The thickness of a film with (010) faces required for a given electron affinity of Zn3HgS4 (Cm)

For Zn3HgS4 (Cm), the thickness of a film with (010) faces is sought at which the electron affinity equals 3.653 eV, within 0.020 eV. Calculations with LAK, carried out in VASP 6.6.1, provide the answer. All structures used here were first relaxed with PBEsol. It should be understood that results can be obtained solely at 3.9, 5.8, 7.7 and 9.6 Å.

At 7.7 Å, the starting point, the result is 3.741 eV. Being too high, this value calls for a second run, since the direction of change cannot be inferred from one result. At 5.8 Å the value is 3.660 eV. This result agrees with the target of 3.653 eV within the tolerance, and the search ends after two runs.